Here the thickness of a film with (0001) faces is varied until the calculated band gap of LiNbO3 (R-3) lies within 0.005 eV of 4.040 eV. All runs use PBEsol in VASP. Calculations are limited to a fixed set of settings, namely 4.7, 9.4, 14.2 and 18.9 Å.

A first calculation at 18.9 Å yields 3.978 eV.

With the starting setting at the edge of what is available and its result below the target, the search can only proceed in one direction. It moves to 14.2 Å, where the calculation returns 3.980 eV.

The direction of the last step was right but its size was too small, so 4.7 Å is tried next and gives 4.085 eV.

The results at 4.7 Å and 14.2 Å lie on opposite sides of the target. The run at 9.4 Å, placed between them, returns 4.042 eV.

The value is close enough to the target, and the workflow ends the search at this point.